### Search among crystals that contain zinc for a target Debye temperature

Using MACE-MPA-0 in MACE, we searched among 11 crystals that contain zinc for one whose Debye temperature is 307.9 K, allowing a deviation of 10.0 K, and calculated the candidates one by one.

Earlier calculations have already given the mean nearest-neighbour distance for every candidate, and these values are collected in the following table.

\begin{tabular}{lrr}
\hline
candidate & structure & mean nearest-neighbour distance (Å) \\
\hline
La2ZnMo3O10 & I-4m2 & 2.0710 \\
MgZn2CdTe4 & P-4m2 & 2.7375 \\
MgZn3O4 & Pm-3m & 2.1601 \\
Zn7CdO8 & Amm2 & 2.0144 \\
ZnCd3O4 & P-43m & 2.0929 \\
MgZnSiS4 & Imma & 2.3567 \\
ZnSiSbAs & I2\_12\_12\_1 & 2.4935 \\
Ta2ZnCdO7 & Imma & 2.0409 \\
MgZnSnO4 & Pmc2\_1 & 1.9862 \\
ZnCu2GeTe4 & Aem2 & 2.6120 \\
Li4Zn4As3P & P-43m & 2.5375 \\
\hline
\end{tabular}

Since earlier work on crystals that contain zinc found that a larger mean nearest-neighbour distance usually accompanies a lower Debye temperature, the candidates were chosen with this in mind.

Our starting point was MgZn2CdTe4, for which the calculation gave 182.7 K. With the value below the target, we moved to MgZnSiS4, whose mean nearest-neighbour distance of 2.3567 Å is smaller, and found 374.0 K. Drawing a straight line through the two most recent results points to a mean nearest-neighbour distance of roughly 2.4883 Å. Among the candidates left, ZnSiSbAs lies closest, at 2.4935 Å, and its calculation returned 256.1 K. After three runs, the search closes without finding the crystal it was looking for. The rule behind the search, applied to the results so far, calls for a mean nearest-neighbour distance between 2.3567 Å and 2.4935 Å, but no candidate that remains untried lies within those bounds. Of the crystals computed, ZnSiSbAs came closest, with 256.1 K.